### Search over biaxial strain in the (0001) plane for the strain normal to the plane of WMoN2 (P-3m1)

The question is which biaxial strain in the (0001) plane brings the strain normal to the plane of WMoN2 (P-3m1) to -0.292 %, within 0.060 %. It is answered with PBE in Quantum ESPRESSO. Values are available at -1, -0.5, +0.5 and +1 %. Other settings have no entries.

At +1 %, the first run gives -0.632 %. So far the result is too low. We know that a crystal that is stretched in a plane usually gets thinner across it. This points to -0.5 %, which gives 0.315 %. A linear estimate places the target at about +0.46 %. So the next run is at +0.5 %, which gives -0.319 %. That is within the tolerance. In total the search took three runs.

Below is the full list of runs, in the order they were made.

| strain (%) | normal strain (%) |
|---|---|
| 1 | -0.632 |
| -0.5 | 0.315 |
| 0.5 | -0.319 |